Finding the biaxial strain in the (001) plane that gives KTaO3 (cubic perovskite) the minimum direct gap we want

We now use Quantum ESPRESSO and PBE to find out at what biaxial strain in the (001) plane the minimum direct gap of KTaO3 (cubic perovskite) comes to 2.805 eV, allowing a tolerance of 0.005 eV. Before these calculations, the crystal structures were relaxed with a different method, PBEsol. Only the following settings are available for the runs: -1.6, -0.8, 0, +0.8 and +1.6 %.

The first run, at 0 %, gives 2.847 eV. Too high, then. One run alone does not show the direction, so we also run at +1.6 %, which gives 2.759 eV. A linear estimate from the last two runs points to about +0.76 %. The nearest setting we can use is +0.8 %, and it gives 2.804 eV. That is close enough to the target of 2.805 eV, and we can stop.